Which of 11 crystals of space group I-42d had a minimum direct gap of 1.43 eV, within 0.10 eV? The minimum direct gap was calculated for one candidate at a time with SCAN in VASP.

For each candidate, the volume per atom was known from previous calculations. These values are collected in the following table.

| candidate | volume per atom (Å³) |
|---|---|
| ZnGeP2 | 19.9 |
| MgSiP2 | 20.7 |
| CaSiN2 | 12.0 |
| BeSiN2 | 8.3 |
| MgHgTe2 | 33.8 |
| AgGaS2 | 21.3 |
| MgHgSe2 | 27.5 |
| MgSiAs2 | 23.3 |
| SiGe2Sn | 24.6 |
| MgHgS2 | 23.9 |
| MgSiN2 | 10.5 |

Previous calculations on crystals of space group I-42d had shown a tendency for the minimum direct gap to be smaller when the volume per atom was larger. That tendency guided which candidate came next.

The first candidate was CaSiN2, with a minimum direct gap of 4.68 eV. Since the value was above the target, MgHgSe2 was tried next, with a larger volume per atom of 27.5 Å³. The result was 1.11 eV. The last two points, on a straight line, placed the target at a volume per atom of about 26.1 Å³. Among those left, SiGe2Sn with 24.6 Å³ came closest. Its result was 0.64 eV. Contrary to the rule of thumb, SiGe2Sn took the value further from the target. The volume per atom alone did not decide the outcome, and the search continued. With the result too low, the next pick was MgSiP2, whose volume per atom was smaller at 20.7 Å³. It gave 1.62 eV. Joining the last two results with a straight line suggested a volume per atom near 21.5 Å³. AgGaS2, at 21.3 Å³, was the nearest remaining choice and gave 1.45 eV. With that result, the search had found its crystal after five runs.